**Selecting, from crystals of four elements, a crystal of given Debye temperature**

The question considered here is which of 12 crystals of four elements reaches a Debye temperature of 182.24 K to within 20.00 K. Calculations in SevenNet 0.13.0 with SevenNet-0 address it, candidate by candidate. Previous calculations have established the mean nearest-neighbour distance of each candidate. The table below presents these values.

```
candidate    structure  mean nearest-neighbour distance (Å)
InCu2BTe4          I-4                                2.444
Ba2Zr3PbO9      P4/mmm                                2.289
Ga5Sb2As2P         R3m                                2.502
Ni3Ag2PdSn2         Pm                                2.676
Sr2TiMnO6        Fm-3m                                2.096
ZrW2MoN4          P2/m                                2.191
Mn4Co8PbSb3      Pm-3m                                2.581
Nb2IrRuO8         Cmmm                                2.029
Ti2INF2           Pmmm                                2.160
W2MoSi5Ge           Cm                                2.618
Sc8AlGaN10         P-1                                2.184
Ta3Nb3As2P4       Imm2                                2.534
```

The choice of candidates draws on earlier results for crystals of four elements, which indicate that a larger mean nearest-neighbour distance mostly goes together with a lower Debye temperature. The calculation for W2MoSi5Ge, taken first, gives 358.57 K. This value is too high, so a crystal with a larger mean nearest-neighbour distance is considered next: Ni3Ag2PdSn2, whose mean nearest-neighbour distance is 2.676 Å. It gives 195.36 K. This crystal is therefore the one that was sought, and the search ends after two runs.